### Searching among films with (010) faces for a prescribed ionisation energy

Using PBE0@PBE in GPAW, we calculate the ionisation energy of 10 films with (010) faces in sequence until one reaches 9.7 eV within 0.1 eV. All structures had been relaxed with PBEsol prior to these calculations. The candidates and their band gap, as obtained in earlier calculations, are:

```json
[
  {"candidate": "BaCSNCl(010)", "crystal structure": "P2_1/m", "film": "6.9 Å", "band gap (eV)": 5.69},
  {"candidate": "AlGaIn2As3P(010)", "crystal structure": "Cm", "film": "10.3 Å", "band gap (eV)": 2.14},
  {"candidate": "SnSiO4(010)", "crystal structure": "Cmmm", "film": "9.7 Å", "band gap (eV)": 3.80},
  {"candidate": "SiGe(010)", "crystal structure": "Ama2", "film": "22.2 Å, H-capped", "band gap (eV)": 1.89},
  {"candidate": "HfSiO4(010)", "crystal structure": "Cmmm", "film": "6.5 Å", "band gap (eV)": 4.67},
  {"candidate": "SiGeO4(010)", "crystal structure": "Pc", "film": "10.2 Å", "band gap (eV)": 6.24},
  {"candidate": "Mg2ZnHg2Te5(010)", "crystal structure": "Cm", "film": "4.5 Å", "band gap (eV)": 3.38},
  {"candidate": "Zn2Cd2TeSe3(010)", "crystal structure": "Cm", "film": "6.3 Å", "band gap (eV)": 3.35},
  {"candidate": "Ta2O5(010)", "crystal structure": "Cmmm", "film": "19.5 Å", "band gap (eV)": 3.44},
  {"candidate": "Al2GaIn3N6(010)", "crystal structure": "Cm", "film": "10.0 Å", "band gap (eV)": 2.48}
]
```

For films with (010) faces, a higher ionisation energy has mostly been found together with a larger band gap, and the selection relies on this. We start with Ta2O5(010), which gives 7.2 eV. The result falls short of the target. We turn to BaCSNCl(010), whose band gap is larger at 5.69 eV, and obtain 6.5 eV. The rule of thumb fails for BaCSNCl(010), whose result moved away from the target. The band gap alone does not decide the outcome. Since the value lies below the target, we choose SiGeO4(010), a crystal with a larger band gap (6.24 eV). It returns 9.7 eV. This crystal meets the target of 9.7 eV within the tolerance, so the search stops here.